## The density of Ti2NbN3 (Immm) as a function of the biaxial strain in the (001) plane

The question is at which biaxial strain in the (001) plane the density of Ti2NbN3 (Immm) reaches 6.292 g/cm³, to within 0.009 g/cm³. Calculations with VASP 6.6.1 at the r2SCAN level are used to answer it. Calculations are, however, available only at 0, +0.75, +1.5 and +2.25 %, so the answer must be drawn from these settings alone.

Starting at 0 %, one obtains 6.420 g/cm³.

+1.5 % is the setting taken next. The reasoning is straightforward: the value is at present too high, and stretching a crystal usually lowers its density. At +1.5 % the calculation gives 6.297 g/cm³. The target of 6.292 g/cm³ is thereby met to within the tolerance, and the search stops here.